## Target lattice parameter a for KH (rock salt): a scan over share of K replaced by Na

The aim is to find the share of K replaced by Na at which the lattice parameter a of KH (rock salt) reaches 5.328 Å, within 0.040 Å. Calculations with r2SCAN+D3(BJ) in GPAW 26.7.0 answer this. The set of possible settings was limited to 0, 25, 50, 75 and 100 %.

We begin at 50 %. The result is 5.240 Å.

The value falls short of the target. A second run at 25 % is needed to find the direction. It yields 5.424 Å.

Neither 25 % nor 50 % gives a result within the tolerance. Their results lie on opposite sides of the target of 5.328 Å. The closest value is 5.240 Å, from 50 %. Linear interpolation between them gives approximately 38 %.